# A prescribed density for RuSi (P2_13) and the biaxial strain in the (001) plane required to reach it

The following question is considered: at which biaxial strain in the (001) plane is a density of 8.07 g/cm³ obtained for RuSi (P2_13), within 0.02 g/cm³? It is answered by calculations with PBEsol in ABINIT 10.8.3. The settings open to calculation are restricted to 0, +1.2, +2.4 and +3.6 %.

The search is begun at +2.4 %, where 8.11 g/cm³ is obtained. Because the current result is too high and stretching a crystal usually lowers its density, the search proceeds to +3.6 %. The value found there is 8.01 g/cm³. The target of 8.07 g/cm³ lies between the results for the neighbouring settings +2.4 % and +3.6 %, but neither result falls within the tolerance. The closest is obtained at +2.4 %, with 8.11 g/cm³. A linear interpolation between the two results reaches the target at about +2.9 %.